Using r2SCAN in the unnamed plane-wave code, we search for the strain along [0001] under uniaxial stress that brings the volume per atom of MgSn3 (P6_3/mmc) to 25.308 Å³, accepting any result within 0.010 Å³. Only the settings -1, -0.5, 0, +0.5 and +1 % are available for runs.

The search begins at +1 %, with a result of 25.554 Å³. Our current value was too high. Physics helps here: stretching a crystal usually gives it more volume. That fixes the side of the next setting, 0 %, and the run there gave 25.427 Å³.

A straight line through the last two runs reaches the target at about -0.94 %. The nearest setting available is -1 %, and it gives 25.312 Å³. This lies close enough to the target value of 25.308 Å³, so no further runs are needed.

The runs described so far are summarised below, in the order in which we made them.

\begin{tabular}{lr}
\hline
strain (\%) & volume per atom (Å³) \\
\hline
1 & 25.554 \\
0 & 25.427 \\
-1 & 25.312 \\
\hline
\end{tabular}